We sought the strain along [110] under uniaxial stress at which the band gap of InP (zinc blende) reaches 1.17 eV to within 0.01 eV, using HSE06 calculations in VASP 6.6.1. The structures were not relaxed in this step but had already been optimised with PBE. Runs are available at -3, -2, -1 and 0 % and at no other settings.

The first calculation, at 0 %, gave 1.22 eV. An extreme setting was used for the first run, and its value exceeded the target. The remaining candidates therefore all lay to one side of it. Moving to −1 % gave 1.20 eV. The value moved towards the target without reaching it. A further calculation at −2 % returned 1.17 eV. With this value inside the tolerance, the search was concluded.